Target: lattice parameter c of Ca3Zn4As4 (Immm) at 13.47 Å ± 0.02 Å. Variable: pressure. Method MACE-MPA-0, program MACE 0.3.16. Runs are available only at 0, 2.5, 5 and 10 GPa.

Run 1, at 0 GPa: 13.77 Å. 5 GPa was chosen next because pressure usually shortens the lattice parameters and the value so far is too high. It gives 13.47 Å. The result is close enough to 13.47 Å. Search ends.